Among 16 crystals of three elements, which one has an elastic constant C44 of 28.2 GPa, within 4.0 GPa? I find out with SevenNet-l3i5 calculations in SevenNet 0.13.0, one crystal at a time.

For each candidate, the volume per atom is known from earlier work, and I collect the values in the following table.

| candidate | volume per atom (Å³) |
|---|---|
| MnCrAs2 (P-3m1) | 16.3 |
| Hg7SeS6 (R3m) | 27.6 |
| Co2PtGe (Heusler) | 12.8 |
| YGaO3 (P6_3/mmc) | 12.8 |
| Ta2CdO6 (P4_2/mnm) | 12.8 |
| Mg4VO5 (I4/m) | 9.9 |
| NbSiC2 (R3m) | 12.4 |
| MgGa2O4 (spinel) | 10.8 |
| ScAlO3 (R3) | 10.6 |
| ScIn5N6 (R3) | 15.8 |
| Ga2CO (P-6m2) | 11.9 |
| ZrTiO2 (P-6) | 11.5 |
| Cu3Rh3Sn2 (R-3m) | 15.2 |
| CoPtSi (half-Heusler) | 14.0 |
| VNi2Si (Heusler) | 11.6 |
| HfSnS4 (P-42_1m) | 23.3 |

To pick candidates, I rely on what earlier results show for crystals of three elements: those with a larger volume per atom mostly have a lower elastic constant C44. For MgGa2O4, the first candidate, I get an elastic constant C44 of 100.4 GPa. I need a lower value, so I go to a crystal with a larger volume per atom. For HfSnS4, with 23.3 Å³, I get 25.4 GPa. That fits 28.2 GPa within the tolerance, and the search ends after two runs.